For TaW2 (Fmmm), the biaxial strain in the (001) plane is varied until the strain normal to the plane is -1.040 % within 0.300 %. Each run is a MACE-MPA-0 calculation in MACE 0.3.16. We can run at -2.4, -1.2, +1.2 and +2.4 %, nothing in between.

The first run, at -2.4 %, gives 2.725 %. A crystal that is stretched in a plane usually gets thinner across it. With the current value too high, that points to +1.2 %, which gives -1.247 %.

This is within the tolerance, so the search ends. Between the runs, exactly -1.040 % corresponds to about +1.01 %.